## Which of the crystals that contain aluminium has the isotopically pure lattice thermal conductivity at 300 K we want

I used PET-MAD-S 1.6 in UPET to find which of 11 crystals that contain aluminium reaches an isotopically pure lattice thermal conductivity at 300 K of 97.3 W/(m K). The tolerance was 1.0 W/(m K), and each run covered one candidate.

Each candidate's Debye temperature is known from earlier calculations, as follows:

| candidate | elastic Debye temperature (K) |
|---|---|
| Al2Ga2SbAs3 (Amm2) | 320 |
| ScAlP2 (P3m1) | 315 |
| Al2SbAs (Pmn2_1) | 323 |
| ScAl5N6 (P3m1) | 775 |
| Al5Sb2As3 (Imm2) | 333 |
| Al2GaSb2P (Cm) | 318 |
| Al5As3P2 (R3m) | 431 |
| Al3Sb2As (Imm2) | 307 |
| Al2GaSb2As (Cm) | 293 |
| AlGa2As3 (I-4m2) | 339 |
| AlGa3P4 (P-43m) | 441 |

Earlier results for crystals that contain aluminium show that those with a higher Debye temperature mostly have a higher isotopically pure lattice thermal conductivity at 300 K. I used that to choose among the candidates.

The first candidate is Al2GaSb2P. Its isotopically pure lattice thermal conductivity at 300 K comes out as 24.1 W/(m K).

This falls short. ScAl5N6 has a higher Debye temperature, 775 K, so I tried it next. It gives 97.2 W/(m K).

So this is the crystal that meets 97.3 W/(m K).